Here we search for the pressure that gives AlBN2 (P-6m2) a minimum direct gap of 2.58 eV, within 0.02 eV. Each run is a calculation with r2SCAN in Quantum ESPRESSO 7.5. A different method, PBE+D3(BJ), was used earlier to relax the crystal structures. For this question, the runs are limited to 0, 1.5, 3 and 4.5 GPa. Other settings cannot be computed here.

The first run, at 0 GPa, gives 2.94 eV. Here is what we know so far: the first run used the end of the range, and its value is too high. The remaining settings all lie on one side of it. Trying 3 GPa next, we get 2.67 eV. A straight line through the last two runs reaches the target at about 4.0 GPa. The nearest setting available is 4.5 GPa, and it gives 2.57 eV. This result is within the tolerance, and we are done after three runs.